# Finding the pressure that gives BiFeO3 (R3c) the volume per atom I want

Which pressure brings the volume per atom of BiFeO3 (R3c) to 11.80 Å³, within 0.03 Å³, can be answered with PBEsol+U calculations in VASP, and that is what was done here. Keep in mind that the available settings are limited to 0, 1.5, 3, 4.5 and 6 GPa.

A first calculation at 4.5 GPa comes out at 11.73 Å³.

Because pressure lowers the volume per atom, a result that is too low points toward 3 GPa. Running that setting gives 11.86 Å³. Since 3 GPa and 4.5 GPa are neighbours and their results fall on either side of 11.80 Å³, there is no setting left between them to try. Neither is within the tolerance, so the best we can report is 3 GPa with 11.86 Å³, along with a linear estimate of about 3.7 GPa for where the target would be reached.